Calculations with PBE in VASP 6.6.1 are used to find the pressure that brings the lattice parameter a of Si6GeSn (P-42m) to 5.631 Å, within 0.002 Å. Calculations can be done at 0, 0.5, 1, 1.5 and 2 GPa and at no other setting.

A first calculation at 0 GPa yields 5.643 Å.

It is known that pressure usually shortens the lattice parameters. With the current value too high, the search continues at 0.5 GPa, which yields 5.631 Å. The result lies close enough to 5.631 Å, so the search stops after two runs.